## The band gap of SrTi2PbO6 (I-42m) as a function of pressure: search for the target value

Sought is the pressure at which SrTi2PbO6 (I-42m) has a band gap of 1.759 eV, within 0.007 eV. Calculations with PBEsol in VASP 6.6.1 are used. The settings available for runs are limited to 0, 4, 8, 12 and 16 GPa.

At 0 GPa, a value of 1.860 eV is obtained. A result above the target was obtained at the very first setting, which lay at one end of the range. Only one direction was therefore left open, and 4 GPa was run next, giving 1.829 eV. A straight line through the last two runs reaches the target at about 13.0 GPa. The nearest available setting is 12 GPa, which gives 1.759 eV. The result at 12 GPa, 1.759 eV, meets the target of 1.759 eV. Three runs were needed in total.